Goal: among 14 films that contain selenium, a crystal with an electron affinity of 3.80 eV (within 0.05 eV). Each candidate was run singly with PBE in GPAW 26.7.0.

Known from previous calculations, the band gap of the candidates was as follows.

| candidate | crystal structure | film | band gap (eV) |
|---|---|---|---|
| CdSe(11-20) | NiAs type | 8.1 Å | 0.96 |
| Mg3Cd3Te2SeS3(10-10) | P31m | 19.5 Å | 1.50 |
| In2Sb2Te5Se(010) | Cm | 6.4 Å | 0.72 |
| GeSnSe2(11-20) | R3m | 6.2 Å | 0.58 |
| CdHgSeS(11-20) | P3m1 | 4.3 Å | 1.93 |
| MgCdSeS(11-20) | P3m1 | 4.2 Å | 2.71 |
| ZnHgSe2(11-20) | P3m1 | 8.5 Å | 1.22 |
| SiSe2(110) | I-42d | 10.0 Å | 1.94 |
| MgCdSe2(10-10) | P6_3mc | 3.7 Å | 2.20 |
| Mg2GeSe3(11-20) | P-3m1 | 7.9 Å | 1.23 |
| Zn4SeS3(010) | Cm | 9.8 Å | 2.16 |
| ZnPbSeS(10-10) | P6_3mc | 10.2 Å | 1.29 |
| GaTlTeSe(100) | P4/mbm | 12.7 Å | 0.66 |
| ZnAg2SiSe4(100) | I-4 | 12.0 Å | 1.20 |

The next candidate was chosen using earlier results for films that contain selenium, in which a larger band gap mostly came with a smaller electron affinity.

1. The first crystal calculated was GeSnSe2(11-20), with a result of 4.09 eV.
2. The last result was above the target. Next was CdSe(11-20), chosen for its larger band gap of 0.96 eV, and it gave 4.94 eV.
3. The result for CdSe(11-20) moved away from the target, against the rule of thumb, so the band gap was not all that counted. The search went on. Result too high. Moved to a larger band gap with MgCdSeS(11-20) (2.71 eV): 3.55 eV.
4. A linear estimate gave a band gap of about 2.40 eV for the target. Among the remaining crystals, MgCdSe2(10-10) (2.20 eV) came nearest. It gave 3.64 eV.
5. Linear estimate from the last two results: target at a band gap of about 1.29 eV. Closest remaining candidate was ZnPbSeS(10-10) (1.29 eV). Result: 3.98 eV.
6. A straight line through the last two results put the target at a band gap of about 1.77 eV. Of those left, CdHgSeS(11-20) came nearest (1.93 eV) and gave 3.82 eV.

That matched the target of 3.80 eV within the tolerance, and the search among crystals stopped here.